**Matching a prescribed volume per atom within crystals with the rock-salt structure**

Which of 12 crystals with the rock-salt structure has a volume per atom of 10.2 Å³, to within 1.0 Å³? The volume per atom is obtained candidate by candidate from PBE calculations in VASP.

The mean atomic mass of each candidate is already known and is listed below.

| candidate | mean atomic mass (u) |
|---|---|
| CuO | 39.77 |
| PtGe | 133.86 |
| TiSi | 37.98 |
| KLu | 107.03 |
| KRu | 70.08 |
| MgW | 104.07 |
| SiB | 19.45 |
| BC | 11.41 |
| CsSe | 105.94 |
| LaSb | 130.34 |
| GaTl | 137.05 |
| ErOs | 178.75 |

Earlier calculations on crystals with the rock-salt structure indicate that mean atomic mass and volume per atom mostly rise together: a higher mean atomic mass usually accompanies a larger volume per atom. The candidates are chosen accordingly.

The initial calculation, for PtGe, yields 17.7 Å³. This is too high, so a crystal with a lower mean atomic mass is taken next: CsSe, whose mean atomic mass is 105.94 u. It gives 49.5 Å³. The result for CsSe moved away from the target, contrary to the rule of thumb, so the mean atomic mass does not determine the outcome alone. The search continues. Since the result is too high, BC is chosen next for its lower mean atomic mass (11.41 u). Its calculation yields 5.8 Å³. A linear estimate from the last two results puts the target near a mean atomic mass of 20.93 u. The nearest remaining candidate is SiB, at 19.45 u, which yields 10.1 Å³. With its result inside the tolerance, this crystal is the one sought, and no further candidates are examined.